For GeSnO4 (Cmmm), we seek the strain along [100] under uniaxial stress at which the minimum direct gap comes to 0.319 eV within 0.007 eV, using AM05 calculations in SIESTA. Calculations are available only at 0, +0.5, +1 and +1.5 %, so the answer must be chosen from these settings.

At 0 %, the starting point, the result is 0.333 eV. The value from the first run, made at a limiting setting, exceeds the target. The search therefore continues on the only side left, where +0.5 % gives 0.300 eV. With 0.319 eV lying between the results for the adjacent settings 0 % and +0.5 %, and neither result within the tolerance, no setting qualifies. The result for 0 %, 0.333 eV, is the closest. Linear interpolation suggests about +0.21 % as the setting that would reach the target.